### Finding a crystal with a target band gap among crystals that contain nitrogen

We look for a band gap of 0.821 eV, within 0.030 eV, among 8 crystals that contain nitrogen, calculating one candidate at a time with PBEsol in GPAW 26.7.0. The structures used here come from an earlier relaxation with PBE, a different method. The mean atomic mass of every candidate is already known:

| candidate | mean atomic mass (u) |
|---|---|
| AlGa2BiN4 (Pm) | 53.93 |
| InAlN2 (Pm) | 42.45 |
| TiWN2 (P3m1) | 64.93 |
| Ge2SnN4 (Pm) | 45.71 |
| HfSi2N4 (I-42d) | 41.53 |
| Y3AlN4 (P-43m) | 43.72 |
| HfTa2Nb4N7 (C2/m) | 72.15 |
| WN (WC type) | 98.92 |

Earlier results show a rule for crystals that contain nitrogen: if the mean atomic mass is higher, the band gap is mostly smaller. The choice follows this rule. Starting with HfTa2Nb4N7, we get a band gap of 0.000 eV. The result is below the target, so we move to a lower mean atomic mass. The crystal Ge2SnN4, at 45.71 u, gives 0.840 eV. That matches 0.821 eV closely enough, and we have found our crystal.